# TaVO5 (Pm): density against pressure

Exercise: at which pressure does the density of TaVO5 (Pm) reach 6.735 g/cm³, within 0.060 g/cm³? We answer this with PBE calculations in CP2K. Consider only 0, 5, 10, 15 and 20 GPa, since runs at any other setting are not possible here.

A first calculation at 5 GPa gives 6.086 g/cm³. The current result is too low. It is known that pressure raises the density. The search therefore moves to 10 GPa, which gives 6.428 g/cm³. Drawing a straight line through the last two results puts the target near 14.5 GPa. The closest setting available is 15 GPa. It gives 6.704 g/cm³. This lies within the tolerance, and the search ends.